### Tuning the mean nearest-neighbour distance of Co4C (Pm-3m) through the share of Co replaced by Ir

The task is to determine the share of Co replaced by Ir that brings the mean nearest-neighbour distance of Co4C (Pm-3m) to 2.0505 Å ± 0.0090 Å, by calculations with PBE in VASP. No setting other than 0, 25, 50, 75 and 100 % is available for a run.

The search begins at 50 %, which gives 2.1079 Å. A second point is needed, as the first is too high and says nothing about the trend. At 100 % the value is 2.2059 Å. The last two runs, joined by a straight line, meet the target near 21 %. Of the available settings, 25 % is closest. It gives 2.0468 Å. This is within the tolerance, and the search ends.

The table gives every run in order of execution.

| share replaced (%) | mean nearest-neighbour distance (Å) |
|---|---|
| 50 | 2.1079 |
| 100 | 2.2059 |
| 25 | 2.0468 |